This section asks one question. What biaxial strain in the (010) plane gives SiGeN2O (P2_1) a mean nearest-neighbour distance of 1.7015 Å, within 0.0006 Å? Runs with MACE-MPA-0 in MACE settle it. The available settings are -1.5, -0.75, 0, +0.75 and +1.5 %. No others can be used.

At 0 %, the first run yields 1.7060 Å. A value that is too high calls for a change of setting. Since stretching a crystal usually moves its atoms apart, the change went toward -0.75 %. This gave 1.7036 Å. A linear estimate from the last two runs points to about -1.41 %. We run the closest setting, -1.5 %, and get 1.7014 Å. This matches the target within the tolerance, so the search ends after three runs.